### Search over biaxial strain in the (0001) plane for the band gap of BN (P-6m2)

BN (P-6m2), band gap. Want 4.04 eV, within 0.01 eV. Will scan biaxial strain in the (0001) plane. GFN1-xTB calculations in tblite. Settings are limited to -1.6, -0.8, 0, +0.8 and +1.6 %. Other values cannot be run.

Initial setting 0 %. Got 3.97 eV. Under the target. A second setting is needed, +1.6 %. Result is 3.85 eV.

A line through the last two points hits the target near −0.93 %. Closest option is −0.8 %. Got 4.03 eV. This meets the target of 4.04 eV. Done after three runs.

All runs so far, in the order they were made:

| strain (%) | band gap (eV) |
|---|---|
| 0 | 3.97 |
| 1.6 | 3.85 |
| −0.8 | 4.03 |